Selection from crystals of space group I-42d for a given band gap

Goal: among 14 crystals of space group I-42d, one with a band gap of 1.98 eV, within 0.10 eV. Candidates run one by one with HSE06 in VASP.

Formation energy for each candidate, from earlier calculations:

```
candidate  formation energy (eV/atom)
ZnSiAs2                        -0.290
GaCuS2                         -0.721
ZnSiSb2                        -0.033
TlAgS2                         -0.205
MgGeBi2                         0.036
ScCuS2                         -1.336
MgSiP2                         -0.494
LiBS2                          -0.881
ZnBeO2                         -2.176
NaAlTe2                        -0.821
Ga2SiSe                        -0.307
AlAuSe2                        -0.609
ZnBeTe2                        -0.542
ZnSiP2                         -0.380
```

In earlier results for crystals of space group I-42d, the band gap is mostly smaller when the formation energy is higher. This is used to pick candidates.

Run 1 is ZnSiAs2, with band gap at 1.82 eV. The value lies below the target, and a candidate with a lower formation energy is taken: ZnSiP2 (-0.380 eV/atom), which gives 2.03 eV. This crystal meets the target of 1.98 eV within tolerance. Search ends.